To find a crystal among 11 crystals of two elements whose band gap equals 3.4 eV within 0.1 eV, we calculated the band gap candidate by candidate using PBE+D4 in CP2K.

Values of the formation energy for all candidates are available from earlier calculations and are listed below.

```
candidate    structure  formation energy (eV/atom)
SrO          rock salt                     -2.8110
BiSe3              R3m                      0.0647
NaF          rock salt                     -2.7470
AgP2            P2_1/c                     -0.0418
HgF2            rutile                     -1.3802
CuS           P4_2/mmc                     -0.2086
AgI          rock salt                     -0.4516
CdSe          wurtzite                     -0.5519
CdSe       zinc blende                     -0.5892
MgO           P6_3/mmc                     -2.5876
SiC            WC type                      1.0148
```

Earlier results for crystals of two elements show that those with a higher formation energy mostly have a smaller band gap, and this trend guided the choice among the candidates. The first candidate, AgP2, gives a band gap of 0.5 eV. This is below the target, so we turned to a crystal with a lower formation energy, namely HgF2 (-1.3802 eV/atom), which gives 0.9 eV. As the value lies below the target, the search continued with SrO, which has a lower formation energy of -2.8110 eV/atom and gives 3.4 eV. With agreement within the tolerance, this crystal is the one sought, found after three runs.